Screening crystals that contain aluminium for a target minimum direct gap

Aim: among 11 crystals that contain aluminium, find one with a minimum direct gap of 2.350 eV, within 0.070 eV. Candidates are calculated one by one with r2SCAN in VASP. The structures were relaxed beforehand with PBEsol, a different method. Already known for all candidates is the mean atomic mass:

```
candidate,mean atomic mass (u)
Al2GaInN4 (P2/m),37
AlIn2Sb2P (I-4m2),89
AlGa2Sb2As (P3m1),81
AlGa2In3N6 (P3m1),50
Al3As2N (I-4m2),41
Al2GaBN4 (P3m1),24
Al8SbAs7 (Pm),54
AlInAsP (Pm),62
AlAgSeS (Cc),61
Sc2AlInN4 (P4/mmm),36
Al4GaP5 (Cm),33
```

For crystals that contain aluminium, earlier results suggest that the minimum direct gap is mostly smaller where the mean atomic mass is higher, so the choice follows the mean atomic mass. Al8SbAs7 comes first. Its minimum direct gap is 1.641 eV. The result is too low. Next comes Al3As2N, whose mean atomic mass is lower (41 u). It gives 0.698 eV. Moving away from the target, Al3As2N shows that mean atomic mass is not the only factor. The search goes on. Since the result falls short of the target, the next candidate is chosen with a lower mean atomic mass. This is Al2GaBN4, with a mean atomic mass of 24 u, and its calculation yields 3.997 eV. A straight line through the last two results puts the target at a mean atomic mass of about 32 u. Of those left, Al4GaP5 comes nearest (33 u) and gives 2.394 eV. This crystal is the one the search was looking for.